From 10 crystals that contain lead, a crystal with a formation energy of -0.926 eV/atom, within 0.050 eV/atom, is to be found. Candidates are calculated singly with r2SCAN in VASP.

Known values of the mean atomic mass for all candidates are as follows.

```
candidate       structure  mean atomic mass (u)
La2TiPbO6             R-3                 62.89
BaAl2Pb3Bi2O12       I4mm                 71.14
Pb8Se5S3             C2/m                134.29
Zn3Pb3Te5Se          P3m1                127.89
CdPbO3               R-3c                 73.52
Cd3PbTe4              R3m                131.85
CdSnPb2S4          P4/mmm                 96.72
ZnPbSeS            P6_3mc                 95.90
MgPb2S3              Immm                 89.15
Si3Ge5SnPb             P1                 77.33
```

Earlier results for crystals that contain lead show that those with a higher mean atomic mass mostly have a higher formation energy. This is used to guide the choice of candidates. The first candidate is Si3Ge5SnPb, with a formation energy of 0.091 eV/atom. This is too high, so a crystal with a lower mean atomic mass is taken next: BaAl2Pb3Bi2O12, with 71.14 u. It gives -1.792 eV/atom. A straight line through the last two results puts the target at a mean atomic mass of about 73.99 u. CdPbO3 comes nearest among those left (73.52 u) and gives -0.942 eV/atom. This matches -0.926 eV/atom within the tolerance, so the search is concluded with this crystal.